Which of these 11 films with (11-20) faces reaches an ionisation energy of 6.2 eV within 0.1 eV? Running them in turn with PBE in SIESTA. Relaxation was done separately, with LDA.

Below is the band gap for every candidate, taken from earlier calculations.

| candidate | crystal structure | film | band gap (eV) |
|---|---|---|---|
| NaNbSeS(11-20) | P-6m2 | 8.5 Å | 0.154 |
| InGaZnO4(11-20) | R3m | 6.6 Å | 1.812 |
| Si3Ge(11-20) | P3m1 | 7.7 Å, H-capped | 1.728 |
| BaCuP(11-20) | P6_3/mmc | 4.1 Å | 0.941 |
| AlGa4As3P2(11-20) | R3m | 5.9 Å | 0.271 |
| Li3Sb(11-20) | P6_3/mmc | 9.1 Å | 0.680 |
| GeSn(11-20) | R-3m | 6.4 Å, H-capped | 1.077 |
| Ge2SnTe2Se(11-20) | P3m1 | 8.3 Å | 0.638 |
| Ga3As2N(11-20) | P3m1 | 7.4 Å | 0.966 |
| Sc2InN3(11-20) | P3m1 | 6.9 Å | 1.406 |
| ScInCdO4(11-20) | R3m | 6.8 Å | 1.741 |

Among films with (11-20) faces, earlier results link a larger band gap to a higher ionisation energy in most cases. The choice follows this.

First calculation, BaCuP(11-20): 2.4 eV. Under target, so larger band gap next. Candidate InGaZnO4(11-20), band gap 1.812 eV. Result: 6.2 eV. This is the crystal we were looking for. The search ends.